## Selecting from films with (100) faces by ionisation energy

Among 12 films with (100) faces, we look for an ionisation energy of 7.2 eV, to within 0.1 eV, running PBEsol in the unnamed plane-wave code for one candidate after another.

The mean nearest-neighbour distance of each candidate is known from earlier calculations, as listed below.

| candidate | crystal structure | film | mean nearest-neighbour distance (Å) |
|---|---|---|---|
| AgSbS(100) | Pnma | 18.5 Å | 2.4507 |
| Sn2Pb3Te4Se(100) | I4mm | 6.7 Å | 2.8767 |
| ZrTiO4(100) | – | 10 Å, O at the surface | 1.9262 |
| GaAg2BS4(100) | I-4 | 13.7 Å | 2.1096 |
| Bi2SeO2(100) | I4/mmm | 3.9 Å | 2.2662 |
| Li2MgZrO4(100) | I-4m2 | 4.2 Å | 2.0437 |
| La2SbTe3(100) | P4/nmm | 8.8 Å | 3.0875 |
| HfTiO4(100) | – | 12 Å, O at the surface | 1.8928 |
| SrCu2SiS4(100) | I-42m | 15.3 Å | 2.2702 |
| Mg9Zn4Sn2O15(100) | – | 13 Å, Sn at the surface | 2.0429 |
| KLaTi2O6(100) | I-42m | 8.2 Å | 1.9928 |
| Pb3O4(100) | Pbam | 17.0 Å | 2.2282 |

Guiding the choice is a trend from earlier results for films with (100) faces: those with a larger mean nearest-neighbour distance mostly have a lower ionisation energy.

For La2SbTe3(100), the first candidate, the ionisation energy is 4.6 eV. Too low. Turning to a smaller mean nearest-neighbour distance, the next candidate is ZrTiO4(100) (1.9262 Å), which gives 6.4 eV. Since the result falls short of the target, HfTiO4(100) follows, with a smaller mean nearest-neighbour distance of 1.8928 Å, and yields 7.2 eV. This crystal is the one sought, matching 7.2 eV. The search ends after three runs.